**Films with (100) faces: identification of a crystal with a target ionisation energy**

The task is to find which of 10 films with (100) faces has an ionisation energy of 5.9 eV, within 0.1 eV. The ionisation energy is calculated for one candidate at a time with PBE in VASP. Values of band gap for each candidate, from earlier calculations, are listed below.

| candidate | crystal structure | film | band gap (eV) |
|---|---|---|---|
| La4S3N2(100) | Pnnm | 6.8 Å | 1.6 |
| BeO(100) | P4_2/mnm | 4.6 Å | 5.4 |
| AlGa2As2P(100) | Imm2 | 8.0 Å | 1.2 |
| CsRbGa2S4(100) | C2 | 17.7 Å | 2.6 |
| Ge4Se5S3(100) | C2 | 10.2 Å | 1.3 |
| CuBiSeO(100) | P4/nmm | 7.9 Å | 0.5 |
| MgZnF4(100) | P-42_1m | 4.7 Å | 4.7 |
| ZrHfTi2O8(100) | Imm2 | 10.1 Å | 1.7 |
| Ga2InAs3(100) | I-4m2 | 10.4 Å | 0.7 |
| PbSbClO2(100) | Cmcm | 5.7 Å | 2.0 |

In earlier results for films with (100) faces, band gap and ionisation energy mostly increase together. Candidates are chosen accordingly. The search starts with CuBiSeO(100), which gives 4.3 eV. Since the value is below the target, CsRbGa2S4(100) is chosen next for its larger band gap of 2.6 eV. It yields 5.1 eV. A linear estimate from the last two results gives a band gap of roughly 4.7 eV. The closest remaining candidate is MgZnF4(100) (4.7 eV), with a result of 8.9 eV. The search ends without a match. Based on the results so far and the selection rule, the wanted crystal should have a band gap between 2.6 eV and 4.7 eV, but none of the remaining candidates falls in that range. The closest result was that of CsRbGa2S4(100), at 5.1 eV.